**Formation energy across crystals of space group C2/m: finding a suitable candidate**

Among 9 crystals of space group C2/m, we want the one whose formation energy lies within 0.0400 eV/atom of -1.3545 eV/atom. We calculate the formation energy for one candidate at a time with MS-PBEl, using VASP.

The candidates and their known mean atomic mass are listed below.

| candidate | mean atomic mass (u) |
|---|---|
| Ta2S5 | 75 |
| AlGa2Au3O6 | 71 |
| MgVO2 | 27 |
| AlGa2Cu3O6 | 38 |
| MgVSe2 | 58 |
| Ta2Se5 | 108 |
| Sr2AgAuO4 | 68 |
| AlGa2Ag3O6 | 49 |
| Sr2CuAuO4 | 62 |

In earlier results for crystals of space group C2/m, candidates with a higher mean atomic mass mostly showed a higher formation energy. That trend guides the selection here.

1. First up is Sr2AgAuO4, with a calculated formation energy of -1.4940 eV/atom.
2. The result falls short, so we pick Ta2S5, with a higher mean atomic mass of 75 u. Its result is -0.6067 eV/atom.
3. According to a straight line through the two most recent results, the target corresponds to a mean atomic mass of about 69 u. The candidate closest to this value is AlGa2Au3O6, with 71 u, and it produces -1.3271 eV/atom.

That meets the requirement, and this crystal is the one the search was after. The search took three runs.